### A search through crystals that contain beryllium for a wanted Young's modulus

To find the crystal among 16 crystals that contain beryllium whose Young's modulus is 160.9 GPa, within 3.0 GPa, the candidates were calculated one by one with UPET 0.3.1 at the PET-MAD-S 1.6 level.

For each of the candidates, the mean nearest-neighbour distance had already been calculated previously, and the values are listed below.

```
candidate,mean nearest-neighbour distance (Å)
BeCdSn2P4 (I-4),2.3364
MgZn2BeS4 (R3m),2.2602
Zn3Be2Se4S (I-4m2),2.3221
BeS (zinc blende),2.1084
MgBeSe2 (P6_3mc),2.3207
MgBeHg2Te4 (P3m1),2.6789
Be4HgSe4S (Imm2),2.2560
BeCd2 (Amm2),2.5699
Mg2Zn3BeTe6 (P3m1),2.6229
MgBeCd2Te4 (P3m1),2.6778
BeAg2GeS4 (I-42m),2.2551
MgBe4Se4S (Imm2),2.2458
ZnBeS2 (P3m1),2.1648
La2Be3As4 (P-6m2),2.3786
Be6Te5S (Cm),2.3081
Zn6Be4Te6SeS3 (Pm),2.3582
```

Earlier results for crystals that contain beryllium show that those with a larger mean nearest-neighbour distance mostly have a lower Young's modulus, and this trend was used to guide the choice of candidates.

The search begins with Mg2Zn3BeTe6, for which the calculation gives 52.5 GPa.

The value is below the target, so the search moves to a candidate with a smaller mean nearest-neighbour distance. This is BeS, whose mean nearest-neighbour distance is 2.1084 Å, and it gives 162.7 GPa.

Since this result lies within the tolerance, this crystal is the one being looked for, and the search was complete after two runs.